At which share of Si replaced by Ge does Si5SnC6 (Cm) have a lattice parameter c of 5.5784 Å? A deviation of up to 0.0080 Å is accepted. The search uses GFN1-xTB calculations run in tblite. Calculations can be performed at 0, 20, 60, 80 and 100 % and at no other setting.

The first run is made at 60 %. It gives 5.6315 Å.
This is above the target. A second point is needed to see the trend. It is taken at 100 % and gives 5.7050 Å.
The last two results define a straight line. It meets the target near 31 %. The next run is at 20 %, the nearest available setting, and gives 5.5795 Å.
At 20 % the value is 5.5795 Å. This is close enough to 5.5784 Å. In total, three runs were made.